# Finding the biaxial strain in the (0001) plane that gives HfSe2 (CdI2 type) the strain normal to the plane we want

We now use VASP and optB88-vdW to find out at what biaxial strain in the (0001) plane the strain normal to the plane of HfSe2 (CdI2 type) comes to -1.113 %, allowing a tolerance of 0.200 %. You cannot pick any setting you like, though. A run can be carried out at -3, -1.5, +1.5 and +3 % only.

We begin at -3 %, which gives 1.364 %. So far the value is too high. Since a crystal that is stretched in a plane usually gets thinner across it, the next setting to try is -1.5 %, which gives 0.710 %. If we draw a straight line through the last two results, it meets the target at roughly +2.7 %. We therefore run at +3 %, the closest available setting, and get -1.533 %. Using a linear estimate based on the last two runs, the target should lie at about +2.2 %. We try +1.5 %, the nearest available setting, which gives -0.740 %. So no available setting is close enough. The target of -1.113 % lies between the results of the neighbouring settings +1.5 % and +3 %, both outside the tolerance. We report +1.5 % as the closest, with -0.740 %, and note that a straight line between the two results reaches the target at about +2.2 %.